## Target minimum direct gap for MoSe2 (P6_3/mmc): a search over number of layers

The aim is to find the number of layers at which MoSe2 (P6_3/mmc) has a minimum direct gap of 1.538 eV, to within 0.004 eV. I use LDA in CP2K 2026.2. The geometries come from an earlier relaxation with PBE+D3(BJ). Runs are available at 1, 2, 3 and 5 layers and at no other settings.

I start at 5 layers and obtain 1.500 eV. My first run used the setting at one end of the range, and its result came out too low. That leaves only settings on one side, so I ran 2 layers next, which gives 1.540 eV. It matches the target of 1.538 eV within the tolerance. Search complete.